Using VASP with r2SCAN, I went through 8 crystals of space group P4_222 one at a time to find one with a formation energy of -0.50 eV/atom, within 0.02 eV/atom.

Known mean atomic mass for all candidates:

| candidate | mean atomic mass (u) |
|---|---|
| NaLuRhSb | 106 |
| LiAuSb | 109 |
| InAuO | 109 |
| InCuO | 65 |
| LiInO | 46 |
| InAgO | 80 |
| NaInO | 51 |
| LiMgPdSn | 64 |

The choice leans on earlier results for crystals of space group P4_222, where a higher mean atomic mass has mostly meant a higher formation energy. First candidate: NaLuRhSb. Its formation energy comes out at -0.47 eV/atom. That's too high, so next is a crystal with a lower mean atomic mass: InAgO, at 80 u. It gives -0.34 eV/atom. With InAgO, the result moved off target despite its mean atomic mass. The search goes on. To bring the value down, the next choice has a lower mean atomic mass: InCuO, with 65 u, giving -0.51 eV/atom. This crystal fits the target of -0.50 eV/atom. The search ends here.